At which pressure does the Poisson's ratio of BaTiO3 (R3m) reach 0.281, within 0.002? PBEsol calculations in VASP 6.6.1 answer this. The answer is limited to the computed settings, which are 0, 4, 8 and 16 GPa.

At 0 GPa, the starting point, the result is 0.292. A value above the target at the end of the range leaves only one direction open. The run with 8 GPa comes next and gives 0.276. A linear estimate through the last two points gives about 5.5 GPa, so the next run is at 4 GPa. It yields 0.281. With this run the target of 0.281 is reached within the tolerance, after three runs in all.